### Finding the thickness of a hydrogen-capped film with (110) faces that gives SiC (zinc blende) the band gap we want

Which thickness of a hydrogen-capped film with (110) faces gives SiC (zinc blende) a band gap of 2.7 eV, to within 0.1 eV? We find out by calculating with optB88-vdW in SIESTA. Here the calculations cover 6.2, 9.2, 12.3 and 15.4 Å and no other settings.

We begin with 12.3 Å, which gives 2.0 eV.
That is too low, and one run doesn't tell us which way to go, so we try 9.2 Å next, which gives 2.2 eV.
We're heading the right way and need to go further, so we run 6.2 Å and get 2.6 eV.
This one lands close enough to 2.7 eV, inside the tolerance, and the search ends.